# Selecting from crystals that contain germanium by band gap

One candidate at a time, the band gap is calculated with PBE in CP2K until one of 15 crystals that contain germanium gives 5.033 eV within 0.200 eV. Before these calculations, each structure was relaxed with r2SCAN. Candidates with their known mean atomic mass:

\begin{tabular}{lr}
\hline
candidate & mean atomic mass (u) \\
\hline
Mg2SiGeO6 (R3) & 24.5 \\
Mg2HfGeO6 (R3) & 39.6 \\
Hf3Ge2 (P4/mbm) & 136.1 \\
Si3GeO8 (Fmm2) & 23.7 \\
Pt8Si5Ge3 (Pm) & 119.9 \\
ZrTiSi2Ge2 (C2) & 56.8 \\
Ta2Ge2SnC (I-4m2) & 106.3 \\
La2GePbO6 (P4/mmm) & 65.4 \\
GeBi2Te2S2 (I-4m2) & 115.7 \\
Si3GeO8 (C2) & 23.7 \\
HfSiGe2Sn4O16 (Fmmm) & 45.1 \\
SiGeO4 (P321) & 27.5 \\
ZrNbGe2O6 (Amm2) & 42.5 \\
SiGeO4 (I4\_1md) & 27.5 \\
Si3Ge2Sn (P3m1) & 58.0 \\
\hline
\end{tabular}

Among crystals that contain germanium, those with a higher mean atomic mass have mostly had a smaller band gap in earlier results. The choice follows this trend.

1. The first candidate, Hf3Ge2, gives 0.000 eV.
2. Being below the target, this result points to a crystal with a lower mean atomic mass. HfSiGe2Sn4O16, whose mean atomic mass is 45.1 u, gives 1.281 eV.
3. A lower mean atomic mass should raise the result. Candidate Si3GeO8 (Fmm2) (23.7 u) gives 4.921 eV.

That matches the target within tolerance. The search ends with this crystal.